The task is to find the share of In replaced by Ga at which the mean nearest-neighbour distance of AlIn3SbP3 (Cm) reaches 2.4035 Å, within 0.0060 Å, using AM05 calculations in SIESTA. Only the settings 0, 16.7, 66.7, 83.3 and 100 % were available for the runs.

At 0 %, the first run yields 2.5302 Å. A value above the target came from the very first run, which used an extreme setting. Only the settings on the opposite side are left, and 66.7 % is tried next, giving 2.4413 Å.

A straight line through the last two runs reaches the target at about 95 %. The nearest available setting is 100 %, which gives 2.4043 Å. Here the target of 2.4035 Å is met within the tolerance, after three runs in total.